Goal: a formation energy of −0.9158 eV/atom, within 0.0300 eV/atom, among 11 crystals of space group P2_13. Method: SevenNet-l3i5 in SevenNet, applied to one candidate after another.

We already know the mean atomic mass of every candidate. It is listed below:

```
candidate,mean atomic mass (u)
NaIO3,39.6
PtGe,133.9
NiSi,43.4
RhGe,87.8
SiO2,20.0
CoSi,43.5
CoGe,65.8
FeSi,42.0
BeAu,103.0
NaClO3,21.3
AlPd,66.7
```

The trend holds within crystals of space group P2_13. Earlier results link a higher mean atomic mass to a higher formation energy in most cases. So the mean atomic mass guides the choice.

Starting with PtGe, we obtain −0.3468 eV/atom. Too high. The next choice is BeAu, whose mean atomic mass is lower, at 103.0 u. Its result is −0.1482 eV/atom. This goes against the rule of thumb: BeAu lies further from the target. The mean atomic mass alone does not decide the outcome. We go on. We are above the target. We pick a crystal with a lower mean atomic mass. That is CoGe, with 65.8 u, and it gives −0.2354 eV/atom. The last result is too high. So the next candidate has a lower mean atomic mass: NaIO3, at 39.6 u. It gives −0.9444 eV/atom. That crystal meets the target of −0.9158 eV/atom. The search ends after four runs.